The question is which of 11 crystals that contain selenium reaches a formation energy of -0.33 eV/atom, with a tolerance of 0.02 eV/atom. Candidates are calculated individually with MACE-MPA-0+D3(BJ) in MACE.

Known values of mean atomic mass for all candidates are listed here.

| candidate | structure | mean atomic mass (u) |
|---|---|---|
| Mg2Cd4Te3Se3 | P3m1 | 93 |
| Ga3InTe2SeS | Cm | 86 |
| In4SeS3 | P-6m2 | 79 |
| Zn4SeS3 | Amm2 | 55 |
| Sn4Se3S5 | Cm | 73 |
| Mg3Zn2CdSe6 | P3m1 | 66 |
| BiSb3Se6 | Cm | 105 |
| Hg3SeS2 | C2 | 124 |
| Ga2TeSe | P3m1 | 87 |
| ScSiSe3 | R-3 | 62 |
| GaIn3Se3S | P3m1 | 85 |

The choice is guided by earlier results for crystals that contain selenium: a higher formation energy is mostly found where the mean atomic mass is higher.

1. For the first candidate, Zn4SeS3, the formation energy comes out as -0.82 eV/atom.
2. Below target. Next is Mg2Cd4Te3Se3, chosen for its higher mean atomic mass (93 u), with the result -0.63 eV/atom.
3. The value falls short of the target, so the search moves to a higher mean atomic mass. Hg3SeS2, at 124 u, gives -0.21 eV/atom.
4. To bring the value down, BiSb3Se6 is calculated next, with a lower mean atomic mass of 105 u. It yields -0.34 eV/atom.

With this result the target of -0.33 eV/atom is met, and the search stops after four runs.